At which biaxial strain in the (001) plane does Al5Cu3 (Pm) have a mean nearest-neighbour distance of 2.6287 Å? A deviation of up to 0.0020 Å is accepted. The search uses PBE calculations run in VASP. Only the settings -3.6, -2.4, -1.2 and 0 % are available for runs.

Run 1: −2.4 %. Result: 2.6023 Å.

The current value is too low. It is known that stretching a crystal usually moves its atoms apart. The next setting is chosen on that basis. The run uses −1.2 %. It gives 2.6171 Å.

The last two results define a straight line. It meets the target near −0.3 %. The next run is at 0 %, the nearest available setting, and gives 2.6284 Å.

This lies within the tolerance. The search ends after three runs.